## Finding the strain along [0001] under uniaxial stress that gives MnB2 (P6/mmm) a chosen maximum atomic spin moment

Our task is to find the strain along [0001] under uniaxial stress for which the maximum atomic spin moment of MnB2 (P6/mmm) comes to 2.225 μB, allowing a deviation of 0.004 μB. The calculations are done with PBEsol in VASP. The available settings are -1.2, 0, +1.2 and +2.4 %. Any answer therefore has to be one of these values.

Our first calculation is at 0 %. The result is 2.172 μB.
This is too low, and a single run does not tell us which way to go. So we make a second run, at +1.2 %, which gives 2.201 μB.
Drawing a straight line through the last two results, we expect the target near +2.2 %. We take the closest setting we can, +2.4 %, and get 2.227 μB.
The value is within the tolerance, which completes the search after three runs.